We want to know the biaxial strain in the (100) plane at which V2O5 (Pmmn) has an effective electron mass of 2.894 mₑ, to within 0.040 mₑ. The runs below were done with PBE in SIESTA 5.4.2. Keep in mind that runs exist for -1.5, 0, +1.5 and +3 % only.

A first calculation at 0 % yields 3.019 mₑ. This value is too high. With only one run we cannot tell in which direction to move, so we try +3 % next and get 3.709 mₑ.

The last step went the wrong way, so the next run is at -1.5 %, on the other side. It gives 2.903 mₑ. That is close enough to the target of 2.894 mₑ, and the search ends after three runs.